Which pressure gives RbBr (rock salt) a minimum direct gap of 5.588 eV, within 0.030 eV? Runs with HSE06@PBE in GPAW settle it. Atomic positions and cells were first relaxed with r2SCAN. The search is limited to 0, 0.5, 1 and 2 GPa, as runs at other settings are not possible.

The first run, at 2 GPa, gives 5.663 eV. Starting at the extreme setting left a value that is too high. Every remaining setting lies on one side. The next run uses 0.5 GPa and gives 5.463 eV.

The last two results, joined by a straight line, hit the target at about 1.44 GPa. A run at 1 GPa, the nearest setting, gives 5.536 eV. Neither neighbour is within the tolerance: 1 GPa and 2 GPa bracket 5.588 eV but both miss. Closest: 1 GPa, at 5.536 eV. A straight line between the two gives roughly 1.41 GPa.